Target: an ionisation energy of 4.641 eV within 0.007 eV for AlInBiAs (R3m). Variable: thickness of a film with (11-20) faces. Calculations: PBE, the unnamed code. Runs can be made only at 6.7, 11.2, 15.6 and 20.1 Å.

Run 1 (15.6 Å): 4.530 eV. Below the target, with no direction known from a single run. Run 2, at 11.2 Å: 4.559 eV.

The last step went the right way but not far enough, so 6.7 Å, further on, is next. It gives 4.638 eV. This is close enough to the target, and the search ends here after three runs.